**Screening crystals of space group C2/m for a chosen band gap**

We search 10 crystals of space group C2/m for a band gap of 2.77 eV, within 0.10 eV, calculating one candidate after another with SCAN in VASP.

We already have the mean nearest-neighbour distance for all candidates from earlier calculations. Here they are.

```
candidate  mean nearest-neighbour distance (Å)
Sr2SO5                                   1.780
LiCrO2                                   2.023
TaPb2BiO6                                2.123
TaWSiC                                   2.256
Ba2TaBiO6                                2.168
ZrTi5N6                                  2.105
Ta2Mo3                                   2.705
Sr2TaBiO6                                2.126
Ge3Te2Se                                 2.876
Pb3Te2Se                                 3.138
```

We can use what is known for crystals of space group C2/m. In earlier results, those with a larger mean nearest-neighbour distance mostly had a smaller band gap, so that is how we pick. The first candidate is Pb3Te2Se, and its band gap comes out as 0.76 eV. Since that is too low, we choose Ta2Mo3, with a smaller mean nearest-neighbour distance of 2.705 Å, and obtain 0.00 eV. That run for Ta2Mo3 moved away from the target. Mean nearest-neighbour distance does not settle it by itself, and we carry on. Since that is too low, we choose Sr2SO5, with a smaller mean nearest-neighbour distance of 1.780 Å, and obtain 3.41 eV. A linear estimate through the last two points suggests a mean nearest-neighbour distance near 1.954 Å. LiCrO2, with 2.023 Å, is the nearest candidate left, and it gives 2.77 eV. The search stops with this crystal, since it is the one we were looking for.